To find the strain along [0001] under uniaxial stress that brings the density of MgZnSe2 (R3m) to 4.008 g/cm³ (within 0.004 g/cm³), a series of PBE calculations was run in SIESTA. Runs are available only at -1.5, 0, +1.5 and +3 %.

The first run, at 0 %, gives 4.057 g/cm³. At this stage the value is too high. Given that stretching a crystal usually lowers its density, +3 % is the setting to try. It returns 4.005 g/cm³. That meets the target: at +3 %, the result is 4.005 g/cm³, after two runs in total. An exact value of 4.008 g/cm³ would correspond to roughly +2.83 %, interpolated between runs.